Crystals that contain arsenic: search by Debye temperature

Among 13 crystals that contain arsenic, we look for a Debye temperature of 353.1 K, within 6.0 K. One candidate at a time, PBEsol calculations in VASP give the Debye temperature.

The following table gives the mean atomic mass, known in advance, for each candidate.

| candidate | structure | mean atomic mass (u) |
|---|---|---|
| Al2In2Sb3As | Cmm2 | 90.48 |
| AlIn4As2P3 | R3m | 72.90 |
| Mg2Ag2SbAs | P-4m2 | 76.84 |
| Al3Sb2As | Cmcm | 66.56 |
| In4SbAs3 | Pmm2 | 100.73 |
| La4As3P | Pm-3m | 101.42 |
| ZnGa2SiAs4 | I-42m | 66.57 |
| Ga4InAs2P3 | Cm | 63.65 |
| K4Mg4SbAs3 | I4mm | 50.01 |
| BaCuAs | P-6m2 | 91.93 |
| Ga2AgAsSe2 | I-4m2 | 80.03 |
| Al3AsP2 | P3m1 | 36.30 |
| GaAl3As4 | P-43m | 56.29 |

We choose candidates using a trend from earlier results for crystals that contain arsenic: where the mean atomic mass is higher, the Debye temperature is mostly lower.

1. We start with AlIn4As2P3, which gives 290.6 K.
2. We need a higher result, so we take GaAl3As4, with a lower mean atomic mass of 56.29 u. The calculation gives 365.6 K.
3. From the last two points, a straight line gave about 59.06 u for the mean atomic mass at the target. Ga4InAs2P3, with 63.65 u, was nearest among those left and gave 356.6 K.

This is the crystal we look for, and no further candidates are needed.